The task is to find the strain along [0001] under uniaxial stress that brings the maximum zone-centre phonon frequency without LO shift of ZnCdSeS (P3m1) to 273 cm⁻¹, within 1 cm⁻¹, with PBEsol calculations in VASP. Runs could be performed at 0, +1.2, +2.4 and +3.6 % and at no other settings.

The first run, at +2.4 %, gives 268 cm⁻¹. The value falls short of the target, and the way to go is not yet known. A run at 0 % gives 278 cm⁻¹. Drawn through the last two runs, a straight line meets the target at about +1.2 %. The next run is at +1.2 %, the nearest setting, and gives 273 cm⁻¹. This lies within the tolerance, and the search ends after three runs.